We want the lattice parameter c of PtSe2 (CdI2 type) to come to 4.8899 Å, give or take 0.0100 Å, and we look for the pressure that does this. Each run is a vdW-DF-cx calculation in SIESTA. Keep in mind that runs are possible only at 0, 1, 2 and 3 GPa.

We start at 0 GPa and obtain 5.1052 Å.

The value so far is too high. Since pressure usually shortens the lattice parameters, the next run uses 2 GPa, which gives 4.9419 Å.

Drawing a straight line through the last two points, we expect the target at about 2.6 GPa. At 3 GPa, the nearest setting we can use, the result is 4.8907 Å.

At 3 GPa we get 4.8907 Å, which meets the target of 4.8899 Å. The search took three runs.